The target is a formation energy of −0.7832 eV/atom, within 0.1000 eV/atom, and the candidates are 14 crystals that contain gallium. Calculations with SevenNet-0 in SevenNet are run for one of them at a time. Earlier calculations give the mean nearest-neighbour distance of each candidate, as listed below.

\begin{tabular}{lr}
\hline
candidate & mean nearest-neighbour distance (Å) \\
\hline
Ga2InSb3 (Imm2) & 2.726 \\
LaGa2 (P6/mmm) & 2.784 \\
YGa2 (P6/mmm) & 2.687 \\
ScAl4GaN6 (P3m1) & 1.927 \\
ScAlGaInO6 (R3) & 1.984 \\
AlGaTe3 (C2/m) & 2.708 \\
GaAg6Bi (Pmm2) & 2.911 \\
Ga2In4As4PN (C222) & 2.406 \\
LaYGa2O6 (P4/mmm) & 2.095 \\
GaInTeS (Fmmm) & 2.801 \\
Mg2GaIn3O8 (R-3m) & 2.071 \\
Ga3AlN4 (Pm) & 1.937 \\
LuGaO3 (C2/m) & 1.926 \\
AlGaIn2As4 (Cm) & 2.534 \\
\hline
\end{tabular}

We are guided by earlier results for crystals that contain gallium, in which those with a larger mean nearest-neighbour distance mostly show a higher formation energy.

The first candidate is LaYGa2O6, and its formation energy comes out as −2.5598 eV/atom. The result falls short of the target. Next comes LaGa2, with a larger mean nearest-neighbour distance of 2.784 Å, and it gives −0.7056 eV/atom. So this is the crystal in question, and no further candidates need to be checked.